Which of 15 crystals of space group I-4 has an elastic constant C11 of 387.6 GPa, within 10.0 GPa? To find out, I calculated the elastic constant C11 with PET-MAD-S 1.6 in UPET 0.3.1 for one candidate after another. The table below lists the mean nearest-neighbour distance of each candidate, taken from earlier calculations.

```
candidate	mean nearest-neighbour distance (Å)
Hf2ZnGeP4	2.430
Si4GeC5	1.896
Al2CuAgS4	2.305
LiAl2AgSe4	2.451
TaZn2BAs4	2.246
AlPO4	1.564
MgGePb2N4	2.029
AlInCdTe4	2.693
ZnCdPb2As4	2.550
ScAl2InN4	1.961
AlGaCuSe4	2.402
CdGePbS4	2.363
Ti2VAlO8	1.803
Si4PbC5	1.926
MgAg2GeTe4	2.687
```

Among crystals of space group I-4, the earlier calculations mostly pair a larger mean nearest-neighbour distance with a lower elastic constant C11. I applied this rule only to crystals of space group I-4 when choosing the next candidate.

The search began with Ti2VAlO8, which gave an elastic constant C11 of 431.4 GPa. To bring the value down, I turned to a crystal with a larger mean nearest-neighbour distance. That was Si4PbC5, at 1.926 Å, which gave 361.1 GPa. Following a straight line through the last two results leads to a mean nearest-neighbour distance of about 1.880 Å. I ran Si4GeC5, the nearest remaining candidate at 1.896 Å, and obtained 391.7 GPa. That is the crystal I was looking for: Si4GeC5, with 391.7 GPa, found in three runs.